For ZnCoTe2 (P-4m2), we want the biaxial strain in the (001) plane at which its maximum atomic spin moment equals 1.84 μB within 0.01 μB. Runs with BLYP in SIESTA settle this. All structures used here had first been relaxed with PBEsol. The settings available for the runs were -1.5, 0, +1.5 and +3 %, and no others.

At 0 %, the first calculation gives 1.79 μB.

This is too low, but a single point does not show the direction, so we make a second run at +3 %. The result is 1.84 μB. That is close enough to the target of 1.84 μB, and the search stops after two runs.